Aim: find the pressure at which the band gap of AlP (zinc blende) reaches 1.56 eV, within 0.01 eV. Calculations with optB86b-vdW in VASP answer this. Calculations can be done at 0, 1.5, 3 and 6 GPa and at no other setting.

Run 1 is at 0 GPa. It gives 1.61 eV. Run 1 was at an end of the available range. The value was too high. The search continues on the one remaining side. Setting 1.5 GPa gives 1.58 eV. The last two runs define a straight line. It meets the target near 2.5 GPa. The closest setting is 3 GPa, which gives 1.55 eV. The target 1.56 eV is met within the tolerance. The search ends here.